The question is at which share of Al replaced by Ga the lattice parameter a of Al4Te2SeS (single layer) equals 3.868 Å, to within 0.001 Å. It is answered by PBEsol calculations carried out in GPAW 26.7.0. Runs are available only at the following settings: 0, 25, 50, 75 and 100 %.

First run: setting 50 %, result 3.855 Å. Result too low. To establish the direction, the next run is at 25 %: 3.852 Å.

Since the last step increased the deviation, the search moves to 75 %, on the other side. It gives 3.868 Å. This is within the tolerance, and the search ends.